## Screening crystals of four elements by volume per atom

Calculations with PBE+D3(BJ) in CP2K 2026.2 are used, one candidate at a time, to find which of 10 crystals of four elements reaches a volume per atom of 38.11 Å³, allowing 0.60 Å³.

For each candidate, the table gives the mean atomic mass, which is known in advance.

```
candidate   structure  mean atomic mass (u)
CsLuS2O8         C2/m                 41.67
Al5SbAs3P          Cm                 51.24
GaInSbP           R3m                 84.32
CsKH2F4          I422                 31.25
CdCu2SnO4        C2/m                 52.78
InB5Sb3N3          C2                 48.01
SrCuBiS3         Cmcm                 76.05
CuSbCl2F2      Pmn2_1                 49.03
Cs2CdPbBr6      Fm-3m                106.49
GaIn2Sb2As       P3m1                102.97
```

Earlier results for crystals of four elements point to a tendency for the volume per atom to be larger when the mean atomic mass is higher, and the search makes use of this.

The crystal GaIn2Sb2As comes first, and its volume per atom turns out to be 31.22 Å³. Since the result lies below the target, the next candidate should have a higher mean atomic mass. The crystal Cs2CdPbBr6, with 106.49 u, gives 37.85 Å³. This result lies within the tolerance, and the crystal is the one sought.